The question is which of 9 crystals that contain tin has a minimum optical phonon frequency within 3.00 cm⁻¹ of 82.04 cm⁻¹. Calculations with HISS in the unnamed plane-wave code are made for one candidate after another.

For all candidates, the mean atomic mass is known in advance. It is listed in the following table.

```
candidate,structure,mean atomic mass (u)
SnS,Pnma,75.4
NiCuPd4Sn2,Pmmm,98.2
V6SnSb,Pm-3,68.3
Zn2SiSnO6,R3,37.4
AuSn,NiAs type,157.8
V6GeSn,Pm-3,62.1
TiSn,NiAs type,83.3
SiGeSn2O8,I-4m2,38.8
SnO2,rutile,50.2
```

The choice of candidates rests on earlier results for crystals that contain tin. In these, the minimum optical phonon frequency is mostly lower where the mean atomic mass is higher.

1. The first candidate is V6GeSn. Its minimum optical phonon frequency comes out as 124.09 cm⁻¹.
2. The result is above the target. The next candidate, NiCuPd4Sn2, has a higher mean atomic mass of 98.2 u and gives 80.26 cm⁻¹.

This value is within the tolerance. The search thus ends after two runs with this crystal.